Calculations with LDA, run in GPAW, are used to find the biaxial strain in the (0001) plane that gives Ga2Ge2S5 (P-3m1) a density of 4.52 g/cm³ within 0.01 g/cm³. Runs can be carried out at the following settings only: -3.6, -2.4, -1.2 and 0 %.

Starting at -1.2 %, the result is 4.57 g/cm³. It is known that stretching a crystal usually lowers its density. With the current value too high, this points to 0 % as the next setting, which gives 4.51 g/cm³. Since this is within the tolerance, the search is closed, having taken two runs in total.